Finding the pressure at which ZrPb3O5 (I4/mcm) reaches a target density

This search varies the pressure for ZrPb3O5 (I4/mcm) until its density comes within 0.040 g/cm³ of 9.401 g/cm³. Each run uses PBEsol in GPAW. Runs are possible only at 0, 1.5, 3 and 6 GPa.

A run at 0 GPa opens the search with 9.136 g/cm³. With the value too low, the search turns to 1.5 GPa, because pressure raises the density. The run gives 9.327 g/cm³. The step moves toward the target but stops short, so we go further, to 3 GPa, and obtain 9.503 g/cm³. The target, 9.401 g/cm³, falls between two neighbouring settings, 1.5 GPa and 3 GPa. Neither result lies within the tolerance, so no setting fits. 1.5 GPa comes nearest with 9.327 g/cm³. By linear interpolation, the target corresponds to about 2.1 GPa.